The aim is to find the strain along the line at right angles to a shortest lattice vector under uniaxial stress at which the film height of Y2C2IBr (single layer) reaches 6.755 Å, within 0.010 Å. This is determined by a series of PBE calculations in GPAW. Within this study, a crystal can be evaluated at -3, -1.5, 0, +1.5 and +3 % only.

A first calculation is made at 0 % and returns 6.807 Å. The value is too high. Since one run alone does not indicate the direction, a further calculation is performed at −3 %. It yields 6.919 Å.

The last two results, joined by a straight line, point to about +1.4 %. Calculation at the nearest available setting, +1.5 %, returns 6.757 Å. This is within the tolerance around the target, and no further runs are needed. The search required three runs in total.

The following table summarises all runs in the sequence in which they were performed.

| strain (%) | height (Å) |
|---|---|
| 0 | 6.807 |
| −3 | 6.919 |
| 1.5 | 6.757 |